Which of 16 crystals that contain silicon has an effective hole mass of 1.464 mₑ, within 0.080 mₑ? The effective hole mass is calculated for one candidate at a time with LDA in CP2K. The table below lists the band gap for each candidate. These values come from earlier calculations.

<table>
<tr><th>candidate</th><th>structure</th><th>band gap (eV)</th></tr>
<tr><td>SiGe</td><td>P2_1/m</td><td>0.4</td></tr>
<tr><td>MgZnSiGeP4</td><td>I-4</td><td>1.3</td></tr>
<tr><td>Mg2TiSiO6</td><td>R3</td><td>3.5</td></tr>
<tr><td>ScInSi2O7</td><td>C2</td><td>3.6</td></tr>
<tr><td>SiC</td><td>zinc blende</td><td>1.4</td></tr>
<tr><td>SiSnC3</td><td>R3m</td><td>0.8</td></tr>
<tr><td>Si2SnC3</td><td>I-4m2</td><td>1.2</td></tr>
<tr><td>Mg4SiSnO8</td><td>F-43m</td><td>3.5</td></tr>
<tr><td>Zn2SiGeP4</td><td>Pc</td><td>1.0</td></tr>
<tr><td>Mg3ZnSi2Ge2N8</td><td>P1</td><td>3.4</td></tr>
<tr><td>CdSiH2O4</td><td>Pm</td><td>2.3</td></tr>
<tr><td>Si4SnC5</td><td>I-4</td><td>1.6</td></tr>
<tr><td>ZrSiC2</td><td>R3m</td><td>0.9</td></tr>
<tr><td>SiGeSn2O8</td><td>Immm</td><td>1.7</td></tr>
<tr><td>Si11Ge</td><td>P3m1</td><td>0.5</td></tr>
<tr><td>Si5C7</td><td>P1</td><td>0.9</td></tr>
</table>

To decide which candidate to try, we use what is known about crystals that contain silicon. Earlier results show that those with a larger band gap mostly have a larger effective hole mass. Candidate 1 is Si11Ge, with a calculated effective hole mass of 0.217 mₑ. To raise the result, we choose a larger band gap. The candidate CdSiH2O4 (2.3 eV) gives 1.208 mₑ. The result is below the target. The next choice is a crystal with a larger band gap: Mg3ZnSi2Ge2N8, at 3.4 eV. It gives 1.407 mₑ. The result lies within the tolerance around the target, which makes this crystal the answer to the search.